The surface energy should be 3.52 J/m², within 0.10 J/m². Candidates: 11 films with (11-20) faces, calculated in turn with PET-MAD-S 1.6 in UPET 0.3.1.

Each candidate's mean nearest-neighbour distance is already known from earlier calculations, as listed below.

| candidate | crystal structure | film | mean nearest-neighbour distance (Å) |
|---|---|---|---|
| ScAlInN3(11-20) | P3m1 | 4.7 Å | 2.082 |
| Al3Ga2Sb5(11-20) | R3m | 4.3 Å | 2.611 |
| Ga2AsP(11-20) | R3m | 8.0 Å | 2.362 |
| HfTiCN(11-20) | R3m | 9.4 Å | 2.087 |
| MgZn3CdSe5(11-20) | R3m | 4.1 Å | 2.406 |
| NbVN2(11-20) | P-6m2 | 7.2 Å | 2.032 |
| Hg2TeSe(11-20) | R3m | 4.5 Å | 2.652 |
| TiTaAlC(11-20) | R3m | 7.7 Å | 2.256 |
| In2AsP(11-20) | P3m1 | 8.4 Å | 2.548 |
| Al2InSb3(11-20) | P3m1 | 8.9 Å | 2.681 |
| Zn5Se2S3(11-20) | R3m | 7.7 Å | 2.309 |

Earlier results for films with (11-20) faces show that those with a larger mean nearest-neighbour distance mostly have a lower surface energy. This guides the choice of the next candidate.

The search starts at Al2InSb3(11-20), which gives a surface energy of 0.57 J/m².

Below target. Next is HfTiCN(11-20), with a smaller mean nearest-neighbour distance of 2.087 Å: 3.50 J/m².

This crystal matches the target within the tolerance, which ends the search after two runs.